Using ABINIT 10.8.3 with PW91, a series of runs is made to locate the pressure at which the volume per atom of BaSe (rock salt) matches 34.4 Å³ to within 0.3 Å³. The set of permitted settings is limited to 0, 1, 2 and 4 GPa, and any run must use one of these.

Starting at 2 GPa yields 34.9 Å³. It is known that pressure lowers the volume per atom. With the present value too high, the search therefore moves to 4 GPa, which returns 33.5 Å³. None of the available settings gives a result within tolerance. The nearest is 2 GPa, at 34.9 Å³. The target, 34.4 Å³, lies between the results for the neighbouring settings 2 GPa and 4 GPa, and a straight line between these reaches it at about 2.7 GPa.